The task is to find the share of Ag replaced by Pt that gives Ag (C2/m) a lattice parameter b of 4.036 Å within 0.003 Å. Each run is an EAM calculation in LAMMPS 22 Jul 2025. The set of possible settings is fixed: 0, 3.7, 6.25 and 12.5 %.

The first run, at 3.7 %, gives 4.077 Å. The result lies above the target, so a second point is needed to find the direction. At 6.25 % the value is 4.068 Å.

A linear estimate from the last two points puts the target near 15.3 %. The closest setting that can be run is 12.5 %, and it gives 4.036 Å. That is within the tolerance, so the search stops here.

For reference, this is the full list of runs, in the sequence they were carried out:

```
share replaced (%),b (Å)
3.7,4.077
6.25,4.068
12.5,4.036
```